We look for a crystal among 10 sheets that contain zinc whose effective electron mass is 0.77 mₑ, to within 0.02 mₑ. Each candidate is calculated separately with PBE+D3(BJ), using VASP. Earlier calculations already give the minimum direct gap for every candidate. These values are collected in the following table.

<table>
<tr><th>candidate</th><th>form</th><th>minimum direct gap (eV)</th></tr>
<tr><td>ZnSnTe2</td><td>single layer</td><td>1.2</td></tr>
<tr><td>Zn2PI</td><td>4 layers</td><td>0.9</td></tr>
<tr><td>ZnSn3O4</td><td>single layer</td><td>2.6</td></tr>
<tr><td>ZnSn5O6</td><td>single layer</td><td>2.6</td></tr>
<tr><td>ZnSn7O8</td><td>2 layers</td><td>1.4</td></tr>
<tr><td>MgZnCl4</td><td>3 layers</td><td>4.4</td></tr>
<tr><td>Mg2ZnCl6</td><td>single layer</td><td>5.1</td></tr>
<tr><td>ZnCd3Se4</td><td>5 layers</td><td>0.9</td></tr>
<tr><td>ZnGa2S4</td><td>single layer</td><td>1.4</td></tr>
<tr><td>ZnCd2Cl6</td><td>2 layers</td><td>3.8</td></tr>
</table>

Earlier results for sheets that contain zinc show that those with a larger minimum direct gap mostly have a larger effective electron mass. This guides the choice of the next candidate. The first candidate is ZnSnTe2. Its effective electron mass comes out as 0.32 mₑ. The result is below the target. We therefore choose a candidate with a larger minimum direct gap, namely ZnSn3O4 (2.6 eV), and obtain 0.78 mₑ. This crystal is therefore the one we were looking for, and the search ends after two runs.